The share of Cu replaced by Au at which Al3Cu2 (R-3m) reaches the wanted lattice parameter a

For Al3Cu2 (R-3m), we want a lattice parameter a of 2.811 Å (within 0.004 Å) and ask which share of Cu replaced by Au gives it. Calculations with MACE-MPA-0 in MACE were used to find out. The calculations could be done at 0, 7.14, 12.5 and 25 % only.

The run at 25 % comes out at 2.882 Å. The value from the first run, at the extreme setting, was too high. With only one direction left to go, we moved on to 12.5 %. This run gave 2.834 Å. A straight line through the last two runs reaches the target at about 6.5 %. The nearest setting we can use is 7.14 %, and it gives 2.824 Å. The linear estimate from the last two runs is about 0.2 %. We used 0 %, the nearest available setting, which gives 2.811 Å. We stopped here, since this result is within the tolerance. In total the search took four runs.